The pressure at which MgSe (rock salt) reaches the wanted change in volume per atom

Our aim was to tune the pressure until the change in volume per atom of MgSe (rock salt) came within 0.200 % of −3.939 %. All runs were done in MACE 0.3.16 with MACE-MPA-0+D3(BJ). Only the settings 1.5, 3, 4.5 and 6 GPa were possible for the runs.

At 1.5 GPa, the result is −2.033 %. The value from the first run, at the extreme setting, was too high. With only one direction left to go, we moved on to 3 GPa. This run gave −3.867 %. We stopped here, since this result is within the tolerance. In total the search took two runs.